At what share of K replaced by Na does the lattice parameter a of K2TeO3 (P-3) come to 6.12 Å, within 0.03 Å? Calculations with PBEsol in VASP answer this. Results are available solely for 0, 25, 50, 75 and 100 %.

A first calculation at 75 % yields 5.92 Å. The value is too low, and one run does not show which way to go, so 50 % is tried next: 6.03 Å.

A linear estimate places the target at about 30 %. The run at the nearest setting, 25 %, yields 6.11 Å. As this lies within the tolerance, no further runs are needed. The search took three runs.

The table below gives every run in sequence.

| share replaced (%) | a (Å) |
|---|---|
| 75 | 5.92 |
| 50 | 6.03 |
| 25 | 6.11 |